Setting the mean nearest-neighbour distance of LiF (rock salt) by adjusting the share of Li replaced by K

The question here is at which share of Li replaced by K the mean nearest-neighbour distance of LiF (rock salt) reaches 2.460 Å, to within 0.030 Å. We answer it with PBEsol calculations in VASP. Any answer must be taken from the settings that can actually be run, which are 0, 25, 50, 75 and 100 %.

The first run, at 0 %, gives 2.002 Å. With the first run at the end of the available range and its result too low, the search can only move one way. Next is 50 %, which gives 2.456 Å. That is close enough to the target of 2.460 Å, and the search stops after two runs.